Using PBEsol in VASP 6.6.1, we looked for the biaxial strain in the (001) plane at which the density of Mg3Ag13 (P4mm) equals 9.28 g/cm³ to within 0.01 g/cm³. Because runs can only be done at -3, -2, -1 and 0 %, the question has to be settled at one of these settings.

The search begins at 0 %, where the value is 9.09 g/cm³.
Our current value is too low. Physics points the way here: stretching a crystal usually lowers its density. Following that, we moved to −2 % and obtained 9.23 g/cm³.
Fitting a straight line through the two most recent results gives about −2.7 %, and the nearest setting, −3 %, yields 9.28 g/cm³.
With that, the result sits within the tolerance of the target, and the search closes after three runs.